We want to know the biaxial strain in the (010) plane at which W3MoO12 (Pmmm) has a strain normal to the plane of 1.22 %, to within 0.10 %. The runs below were done with PET-MAD-S 1.6 in UPET. Calculations are available only at the following settings: -1.6, -0.8, +0.8 and +1.6 %.

Starting at +1.6 %, we obtain -1.24 %.
The value so far is too low. Since a crystal that is stretched in a plane usually gets thinner across it, the next run moves to -0.8 %, which gives 0.60 %.
A straight line through the two latest points meets the target at roughly -1.61 %, so the next run is at the nearest available setting, -1.6 %. It yields 1.22 %.
This meets the target within the tolerance. In total the search took three runs.